## Locating the strain along [001] under uniaxial stress at which W3MoO12 (P4/mmm) reaches a target volume per atom

This section determines the strain along [001] under uniaxial stress that gives W3MoO12 (P4/mmm) a volume per atom of 14.108 Å³, within 0.020 Å³, from SevenNet-l3i5 calculations in SevenNet 0.13.0. The available settings are limited to -3, -2, -1 and 0 %.

The search begins at 0 %, which gives 14.367 Å³.

So far the result is too high. From physics, stretching a crystal usually gives it more volume. This points to -1 %, and the run gives 14.240 Å³.

A linear estimate from the last two runs places the target near -2.0 %. We run the closest available setting, -2 %, and obtain 14.114 Å³.

The search therefore ends after three runs, since the result falls within the tolerance.